The mean nearest-neighbour distance of BN (wurtzite) is to be brought to 1.5518 Å, within 0.0020 Å, by choosing the strain along [1-100] under uniaxial stress. Calculations use PET-OMAD-S in UPET. Only the settings -1, 0, +1 and +2 % are available for calculation.

Starting at 0 %, the result is 1.5587 Å.
The last result was too high. The relevant physical fact is that stretching a crystal usually moves its atoms apart. Accordingly, -1 % was chosen next. This run gave 1.5479 Å.
The search stops at the neighbouring settings -1 % and 0 %. The target of 1.5518 Å lies between the two results. Neither of them is within the tolerance. We report -1 % as the closest, with 1.5479 Å. A straight-line estimate between the two gives about -0.6 %.